I looked for a crystal among 8 crystals that contain titanium whose formation energy is -0.51 eV/atom, allowing 0.05 eV/atom either way, using r2SCAN in the unnamed plane-wave code on one candidate at a time. I list the mean nearest-neighbour distance of each candidate here, as known from earlier calculations.

| candidate | structure | mean nearest-neighbour distance (Å) |
|---|---|---|
| TiGeN2O | Cc | 1.7982 |
| TiGeO3 | cubic perovskite | 2.0864 |
| HfTiV2Zn12 | I4/mmm | 2.6855 |
| Ti3Nb3Si4 | Amm2 | 2.5092 |
| TiTaN2 | P4/mmm | 2.1532 |
| TiNbB | P3m1 | 2.2285 |
| TiNbCo6 | P-6m2 | 2.4450 |
| Ti2Pd3MoGe3 | Amm2 | 2.5398 |

For crystals that contain titanium, earlier results suggest that the formation energy is mostly higher when the mean nearest-neighbour distance is larger. I pick the next candidate with this in mind.

1. My first calculation is for Ti3Nb3Si4. The result is -0.80 eV/atom.
2. To bring the value up I go to a larger mean nearest-neighbour distance: HfTiV2Zn12 at 2.6855 Å gives -0.14 eV/atom.
3. Drawing a straight line through the two most recent results, the target corresponds to a mean nearest-neighbour distance of roughly 2.5867 Å. Of the candidates left, Ti2Pd3MoGe3 (2.5398 Å) is nearest, and its result is -0.51 eV/atom.

The result is close enough to -0.51 eV/atom, which makes this the crystal I was after.